# Matching a wanted density of states near the Fermi level across crystals that contain molybdenum

Goal: a density of states near the Fermi level of 0.58 states/eV per atom, within 0.03 states/eV per atom, among 11 crystals that contain molybdenum. Candidates are calculated singly with PBEsol in Quantum ESPRESSO 7.5. Earlier calculations give the volume per atom of each candidate:

| candidate | volume per atom (Å³) |
|---|---|
| Nb2Mo2CO3 (P3m1) | 10.795 |
| Ti2RuMo (P4/mmm) | 14.673 |
| TiAl2Mo (Pmmm) | 15.241 |
| Ti2Mo3 (C2/m) | 15.444 |
| CuRuMo2 (P4mm) | 13.920 |
| WMoC2 (Pmm2) | 10.220 |
| MoB4 (Immm) | 8.373 |
| Ba2NiMoSe6 (Fm-3m) | 23.775 |
| AlCu2Mo (F-43m) | 13.190 |
| TiMoC (I-4m2) | 12.616 |
| Ti3Mo3Si4 (Amm2) | 14.335 |

Among crystals that contain molybdenum, a larger volume per atom mostly goes with a higher density of states near the Fermi level, as earlier results show. The search uses this to pick candidates.

Starting with Ti3Mo3Si4, the density of states near the Fermi level comes out as 0.73 states/eV per atom. Too high, so we move to a smaller volume per atom. For TiMoC, with 12.616 Å³, the result is 0.58 states/eV per atom. This is the crystal sought. It was found after two runs.